Tuning the mean nearest-neighbour distance of NiAuSi4 (P4/mmm) by pressure

Which pressure gives NiAuSi4 (P4/mmm) a mean nearest-neighbour distance of 2.3970 Å within 0.0020 Å? Calculations with PET-OMat-S in UPET answer this. Calculations are available only at 0, 1.5, 3, 4.5 and 6 GPa.

The search begins at 4.5 GPa, with a result of 2.4059 Å. The search moves to 6 GPa, because the value is too high and pressure usually brings the atoms closer together. The result there is 2.3969 Å. This is within the tolerance, so the search ends after two runs.